# Screening of crystals of the CsCl type by elastic constant C44

To find which of 11 crystals of the CsCl type has an elastic constant C44 of 65.62 GPa within 4.00 GPa, calculations with LDA in GPAW were carried out candidate by candidate. For each candidate, the mean nearest-neighbour distance is known from previous calculations and is shown in the table below.

```json
[
  {"candidate": "HfPt", "mean nearest-neighbour distance (Å)": 2.829},
  {"candidate": "LaZn", "mean nearest-neighbour distance (Å)": 3.156},
  {"candidate": "YZn", "mean nearest-neighbour distance (Å)": 3.006},
  {"candidate": "ScZn", "mean nearest-neighbour distance (Å)": 2.819},
  {"candidate": "FeRh", "mean nearest-neighbour distance (Å)": 2.542},
  {"candidate": "AlIr", "mean nearest-neighbour distance (Å)": 2.573},
  {"candidate": "ScCd", "mean nearest-neighbour distance (Å)": 2.974},
  {"candidate": "NiGe", "mean nearest-neighbour distance (Å)": 2.511},
  {"candidate": "RuSi", "mean nearest-neighbour distance (Å)": 2.509},
  {"candidate": "GaRu", "mean nearest-neighbour distance (Å)": 2.572},
  {"candidate": "AlNi", "mean nearest-neighbour distance (Å)": 2.455}
]
```

Among crystals of the CsCl type, a larger mean nearest-neighbour distance has been found in earlier results to go mostly with a lower elastic constant C44, and the choice of candidates was guided accordingly.

The calculation for LaZn, taken first, gave 40.82 GPa. As the value fell short of the target, YZn, whose mean nearest-neighbour distance is smaller at 3.006 Å, was calculated next and gave 48.11 GPa. Drawing a straight line through the last two results gives a mean nearest-neighbour distance of about 2.646 Å. Calculation of AlIr, the nearest remaining candidate at 2.573 Å, yielded 141.41 GPa. The two most recent results, joined by a straight line, point to a mean nearest-neighbour distance of roughly 2.925 Å. ScCd, with 2.974 Å, is the nearest remaining candidate, and its calculation gave 66.83 GPa. The result matches the target of 65.62 GPa, and the search among the crystals was ended.